Calculations with PBE+D3(BJ), run in VASP, are used here to find the pressure that brings the lattice parameter c of InAuCl4 (C2/m) to 6.8091 Å within 0.0100 Å. Runs are possible at 0, 0.5, 1 and 2 GPa, and at no other settings.

To begin with, a calculation at 0 GPa yields 7.0546 Å. The result so far is too high, and physics points the way: pressure usually shortens the lattice parameters. Moving accordingly to 0.5 GPa gives 6.9684 Å. A linear estimate puts the target at about 1.42 GPa. With 1 GPa as the closest available setting, the calculation returns 6.9047 Å. Drawing a straight line through the last two results points to roughly 1.75 GPa. The closest setting on offer, 2 GPa, yields 6.8112 Å. With that, the target of 6.8091 Å is met within the tolerance after four runs.

Laid out in order, the runs described above look like this.

| pressure (GPa) | c (Å) |
|---|---|
| 0 | 7.0546 |
| 0.5 | 6.9684 |
| 1 | 6.9047 |
| 2 | 6.8112 |